This section describes a search among 11 crystals of four elements for a minimum optical phonon frequency of 115 cm⁻¹ (tolerance 4 cm⁻¹). Candidates were calculated sequentially with PET-OMat-S in UPET. Earlier calculations provide the bulk modulus for every candidate. These values are collected in the following table.

```
candidate,bulk modulus (GPa)
AlAgRhRu (F-43m),175.2
Mn6Ga2CN (P4/mmm),156.7
PtIrSiGe (P4mm),183.1
MnCo2Ni4Ru (Pmm2),172.7
AlGa2TlP4 (Pm),68.5
Hf2TiNb2N5 (R3m),261.8
Ga4In4SbAs7 (Amm2),51.4
PdRuSiGe (Pmn2_1),168.2
Ga4In2Sb3As3 (P3m1),46.6
Mg3Cu3SeS5 (P3m1),62.0
HfTi3CN3 (R3m),255.2
```

Previous results for crystals of four elements show a general tendency for the minimum optical phonon frequency to be higher when the bulk modulus is higher, and candidates were chosen with this in mind.

The first candidate is PtIrSiGe, for which the minimum optical phonon frequency comes out at 78 cm⁻¹. As the result falls short of the target, we turned to HfTi3CN3, whose bulk modulus is higher (255.2 GPa). The calculated value is 114 cm⁻¹. With a value of 114 cm⁻¹, HfTi3CN3 meets the target of 115 cm⁻¹ after two runs.